## A wanted maximum zone-centre phonon frequency without LO shift among crystals of space group P-4m2 that contain tin: search notes

I look among 12 crystals of space group P-4m2 that contain tin for one with a maximum zone-centre phonon frequency without LO shift of 358.63 cm⁻¹, to within 20.00 cm⁻¹. Each candidate is calculated in turn with PET-OMAD-S in UPET. The candidates with their known mean atomic mass:

| candidate | mean atomic mass (u) |
|---|---|
| LuAlSnC2 | 68.9 |
| ScInSnC2 | 60.5 |
| HfSnO4 | 60.2 |
| Si2GeSn | 61.9 |
| SnPbC2 | 87.5 |
| Si7Sn | 39.4 |
| GeSnO4 | 42.6 |
| Si5Sn3 | 62.1 |
| HgSnS2 | 95.9 |
| Si3Sn | 50.7 |
| Si7Ge8Sn | 56.0 |
| GeSnPb2 | 151.4 |

In earlier results for crystals of space group P-4m2 that contain tin, mean atomic masses and maximum zone-centre phonon frequencies without LO shift mostly move in opposite directions, a higher mean atomic mass with a lower maximum zone-centre phonon frequency without LO shift. That guides which candidate I try.

1. First candidate: Si7Sn. Its maximum zone-centre phonon frequency without LO shift comes out as 482.39 cm⁻¹.
2. Too high. I switch to a higher mean atomic mass, choosing Si2GeSn at 61.9 u: 369.02 cm⁻¹.

That is the one. I stop here.